The question addressed was at which biaxial strain in the (001) plane the volume per atom of NbCo6W (P4/mmm) attains 11.755 Å³, within 0.020 Å³. It was answered by r2SCAN calculations performed with VASP. The accessible settings are restricted to 0, +1.2, +2.4 and +3.6 %, and no runs are possible at any other value.

At 0 %, a value of 11.476 Å³ was obtained in the first run.

So far the result is too low. It is known that stretching a crystal usually gives it more volume. Accordingly, +2.4 % is chosen as the next setting, and 11.769 Å³ is obtained.

This lies within the tolerance, and the search is ended.